Selecting crystals that contain chromium by formation energy

Calculations with PBE in VASP, done one candidate at a time, are used to find which of 11 crystals that contain chromium has a formation energy of 0.19 eV/atom within 0.04 eV/atom. The mean atomic mass of each candidate is already known:

| candidate | structure | mean atomic mass (u) |
|---|---|---|
| ZrTi6CrC4 | P-6m2 | 40 |
| Sm4Cr3P6 | R-3m | 73 |
| Y2CrB2 | P4_2/mnm | 50 |
| TiCr6Sn6 | Cmmm | 82 |
| NaNbCrS4 | P2/m | 42 |
| KCrSb4 | Pnma | 96 |
| K2CrAgF6 | Fm-3m | 35 |
| V2Cr3Si3 | Ibam | 43 |
| Sm3Cr2P3 | Cmcm | 81 |
| LaCr4Al8 | I4/mmm | 43 |
| CrCu2SnS4 | I-42m | 53 |

Earlier results for crystals that contain chromium show that those with a higher mean atomic mass mostly have a higher formation energy. This guides the choice among the candidates. Starting with V2Cr3Si3 gives -0.43 eV/atom. With the result too low, Y2CrB2 is chosen for its higher mean atomic mass of 50 u. It returns -0.04 eV/atom. Linear estimate: a mean atomic mass near 54 u. The closest remaining candidate is CrCu2SnS4, at 53 u, with a result of -0.34 eV/atom. CrCu2SnS4 does not follow the rule of thumb: its result lies further from the target. The mean atomic mass is only part of the picture. With the result too low, Sm4Cr3P6 is chosen for its higher mean atomic mass of 73 u. It returns -0.03 eV/atom. The last two points, taken on a straight line, suggest a mean atomic mass of about 87 u. The best remaining match is TiCr6Sn6, with 82 u, and its result is 0.17 eV/atom. With this result, the crystal sought has been found, and the search stops after five runs.